The question here is which of 9 crystals of four elements has a formation energy of -2.4211 eV/atom, within 0.0800 eV/atom. The formation energy is calculated one candidate at a time with HSE06 in the unnamed code.

The mean atomic mass of each candidate is already known and is listed in the following table.

```
candidate    structure  mean atomic mass (u)
BaSr3Sb2O         I4mm                 94.24
HfZn2SiO6           R3                 43.33
LiIn2AgS4          I-4                 59.09
MgAg2GeTe4       I-42m                102.88
CdCu2SnS4        I-42m                 60.81
Mg2ZnCd2S5        Imm2                 49.91
InCuTeS             P1                 84.51
Zr4Ti4CdAg3       I4mm                 82.70
Ca2AlRuO6        Fm-3m                 30.42
```

Among crystals of four elements, a higher mean atomic mass has mostly gone together with a higher formation energy in earlier results. The search uses this as a guide. For CdCu2SnS4, the first crystal calculated, the result is -0.5456 eV/atom. That is above the target, so we choose Ca2AlRuO6, whose mean atomic mass of 30.42 u is lower. It gives -2.3734 eV/atom. This crystal is the one sought, and the search ends with two runs in total.